Finding a desired volume per atom among crystals of space group R-3m

The goal is a volume per atom of 15.1 Å³, within 0.3 Å³. We test 11 crystals of space group R-3m one by one, using PBE+U in VASP. Below, each candidate appears with its known mean atomic mass.

| candidate | mean atomic mass (u) |
|---|---|
| VFe2Ni3O8 | 33.3 |
| V3Tl2NiO8 | 53.4 |
| EuMg2Pd9 | 96.5 |
| Eu5ZrSn4O15 | 62.6 |
| Cs2Mn3PbF12 | 48.1 |
| FeCo3Ag4O8 | 49.5 |
| Cr3FeAg4O8 | 48.2 |
| Zn2CrNi3O8 | 34.8 |
| LiMn2Cr3O8 | 28.6 |
| Cs4BaFe3F12 | 53.2 |
| Ni5CuO8 | 34.6 |

The choice follows a trend from earlier results for crystals of space group R-3m: where the mean atomic mass is higher, the volume per atom is mostly larger.

First, LiMn2Cr3O8: the volume per atom is 10.9 Å³. Below the target, the search moves to a higher mean atomic mass and takes FeCo3Ag4O8 (49.5 u). This gives 11.0 Å³. Since this is too low, a crystal with a higher mean atomic mass is taken next: V3Tl2NiO8, with a mean atomic mass of 53.4 u, which gives 12.9 Å³. Since the value is too low, we try Eu5ZrSn4O15. Its mean atomic mass of 62.6 u is higher. The result is 14.0 Å³. Below the target, the search moves to a higher mean atomic mass and takes EuMg2Pd9 (96.5 u). This gives 18.0 Å³. The search found no matching crystal. Judging by the results and the guiding rule, the wanted mean atomic mass lies between 62.6 u and 96.5 u. The untried candidates all fall outside these limits. Of the computed crystals, Eu5ZrSn4O15 came nearest, at 14.0 Å³.